Screening crystals of four elements for a target formation energy

Which of 13 crystals of four elements has a formation energy of -0.497 eV/atom, to within 0.080 eV/atom? Each candidate is calculated in turn with PBE in the unnamed plane-wave code.

For each candidate, the mean atomic mass is known in advance:

```
candidate   structure  mean atomic mass (u)
NaMn2HO5           Cm                    24
V2MnCdO7           C2                    35
ZrTaMo2Si4       Pmm2                    72
NaLaNi2O4        Amm2                    43
CoAgSnSb       Pmn2_1                   102
Na2V2S3O3         R3m                    29
Y2Al3In3N8       Cmm2                    45
Pr2ZrCoO6       Fm-3m                    53
AlGaAsP            Cm                    51
HfZn2AuPd4       R-3m                   116
In2CoAu6Pd       P3m1                   158
Tl3AsSeS2          Cm                   119
LuZrAuPt3          Cm                   175
```

Earlier results for crystals of four elements show that those with a higher mean atomic mass mostly have a higher formation energy, which guides the choice of candidate. NaLaNi2O4 is tried first and gives -1.664 eV/atom. Since this lies below the target, the next candidate is HfZn2AuPd4, with a higher mean atomic mass of 116 u. It gives -0.514 eV/atom. With this result the crystal sought has been found, and the search ends.